A band gap of 2.985 eV is wanted, within 0.100 eV. The candidates are 15 crystals of space group R3m. Each is calculated in turn, with HSE06 in VASP.

The mean atomic mass of each candidate is available beforehand. It is shown here.

| candidate | mean atomic mass (u) |
|---|---|
| InAsO3 | 48 |
| AgAsSeS | 73 |
| BaScNbSnO6 | 49 |
| AlCdSbSe | 85 |
| MgAlSbTe | 75 |
| GaHgSbTe | 130 |
| MgCdTe2 | 98 |
| ZnS | 49 |
| GaHgSbSe | 118 |
| MgTe | 76 |
| AlHgSbSe | 107 |
| AgBiS2 | 95 |
| InGaZnO4 | 45 |
| GaCdAsSe | 84 |
| K2TaNbO6 | 45 |

For crystals of space group R3m, earlier results indicate that a higher mean atomic mass mostly goes with a smaller band gap. The candidates are chosen with this in mind. The first candidate is AlCdSbSe. Its band gap comes out as 1.230 eV. This is too low. So a crystal with a lower mean atomic mass is taken next: BaScNbSnO6, with 49 u. It gives 3.060 eV. This is the crystal that was looked for, and the search ends.